We search 10 crystals that contain indium for a minimum direct gap of 2.43 eV, within 0.10 eV, using PBEsol0 calculations in the unnamed plane-wave code, one candidate after another. Structures were not relaxed with the method used here but earlier, with r2SCAN. For every candidate, the mean atomic mass is already available:

```
candidate    structure  mean atomic mass (u)
GaInSb2         Pmn2_1                107.02
YSc2In2N5         Imm2                 47.85
GaInN2          Pmn2_1                 53.14
InPO4             Cmmm                 34.96
InAsO4            Cmmm                 42.29
Ba3In2Te3O3       Imm2                 97.49
In2Ge2O7         Fd-3m                 44.26
AlGa2InO6           Cm                 37.72
YScIn2N4          R-3m                 52.44
GaInAs2         Pmn2_1                 83.60
```

Earlier results for crystals that contain indium show that those with a higher mean atomic mass mostly have a smaller minimum direct gap, and this guides the choice.

First, GaInAs2 is calculated, giving 1.21 eV. That is too low, so the next candidate should have a lower mean atomic mass: GaInN2, with 53.14 u. It gives 2.03 eV. Taking a straight line through the last two points, the target falls at a mean atomic mass of about 38.28 u. Nearest among the rest is AlGa2InO6 at 37.72 u, giving 4.50 eV. The last two results, joined by a straight line, point to a mean atomic mass of about 50.64 u. Of those left, YScIn2N4 with 52.44 u is nearest. It yields 3.61 eV. No untried candidate has a mean atomic mass between 52.44 u and 53.14 u, which is where the results so far and the search rule place the wanted crystal. With that, the search is over after four runs. The nearest value came from GaInN2: 2.03 eV.